### Reaching a target density in AlCo (CsCl type) through the biaxial strain in the (111) plane

The question is at which biaxial strain in the (111) plane the density of AlCo (CsCl type) reaches 6.279 g/cm³, within 0.010 g/cm³. I answered it with PET-MAD-S 1.6 calculations in UPET. Calculations can only be done at 0, +0.75, +1.5 and +2.25 %.

The first run is at 0 % and gives 6.359 g/cm³. So far the value is too high. The next setting follows from the fact that stretching a crystal usually lowers its density, which points to +1.5 %. Its result is 6.196 g/cm³. Drawing a straight line through the last two results gives roughly +0.74 %. The next run is at +0.75 %, the nearest available setting, and gives 6.278 g/cm³. That is within the tolerance, so the search stops here.